# Tuning the mean nearest-neighbour distance of AcH2 (fluorite) by strain along [111] under uniaxial stress

We seek the strain along [111] under uniaxial stress for which the mean nearest-neighbour distance of AcH2 (fluorite) equals 2.5311 Å within 0.0020 Å. The calculations are done with r2SCAN using VASP. Only the settings -2.25, -1.5, -0.75 and 0 % were available for the runs.

A first calculation at −0.75 % returns 2.5501 Å.

The result so far is too high. It is known that stretching a crystal usually moves its atoms apart. The next run therefore uses −1.5 %. It gives 2.5401 Å.

Fitting a straight line to the last two runs points to about −2.17 %. We take −2.25 % as the nearest option. The result is 2.5304 Å.

The result falls within the tolerance. In total, the search took three runs.